Among 10 crystals of space group P2/m, we seek a crystal whose maximum atomic spin moment equals 4.304 μB to within 0.100 μB. Candidates are calculated one after the other with r2SCAN, using VASP. From earlier calculations, the volume per atom of the candidates is as follows.

```json
[
  {"candidate": "CoCuPd2O4", "volume per atom (Å³)": 10.65},
  {"candidate": "TiNbV2O8", "volume per atom (Å³)": 10.57},
  {"candidate": "MnGaSe2I", "volume per atom (Å³)": 27.31},
  {"candidate": "VCuI2F", "volume per atom (Å³)": 24.22},
  {"candidate": "CrNiPdPt", "volume per atom (Å³)": 13.93},
  {"candidate": "Co4NiCu2Pt", "volume per atom (Å³)": 11.74},
  {"candidate": "VCuCl2F", "volume per atom (Å³)": 18.00},
  {"candidate": "VCuBr2F", "volume per atom (Å³)": 20.45},
  {"candidate": "FeNiPdPt", "volume per atom (Å³)": 13.52},
  {"candidate": "Al7Co5Pt2", "volume per atom (Å³)": 12.27}
]
```

Within crystals of space group P2/m, those with a larger volume per atom have in earlier results mostly shown a larger maximum atomic spin moment. The next candidate is chosen with this in mind. Starting with TiNbV2O8, one obtains 1.436 μB. The value lies below the target. Choosing a larger volume per atom, the next candidate is VCuI2F at 24.22 Å³, giving 2.657 μB. The result falls short of the target. The next candidate is therefore MnGaSe2I, whose volume per atom is larger at 27.31 Å³. Its result is 4.368 μB. The crystal thus meets the target of 4.304 μB, and no further candidate is examined.